The aim of this search is to find the strain along [110] under uniaxial stress at which the density of SrTiO3 (cubic perovskite) reaches 5.154 g/cm³, within 0.004 g/cm³. Each run is a PBEsol calculation in VASP. Only the settings -1, 0, +1 and +2 % can be computed.

Starting at +1 %, the calculation returns 5.126 g/cm³.

A result that is too low can be corrected with a known relation, namely that stretching a crystal usually lowers its density. Following it, the search continues at -1 %, which gives 5.179 g/cm³.

A straight line through the last two runs reaches the target at about -0.1 %. The nearest available setting is 0 %, which gives 5.153 g/cm³.

With this result inside the tolerance, the workflow stops, having used three runs in total.

All of the runs from the steps above are collected here in the order they were carried out.

\begin{tabular}{lr}
\hline
strain (\%) & density (g/cm³) \\
\hline
1 & 5.126 \\
-1 & 5.179 \\
0 & 5.153 \\
\hline
\end{tabular}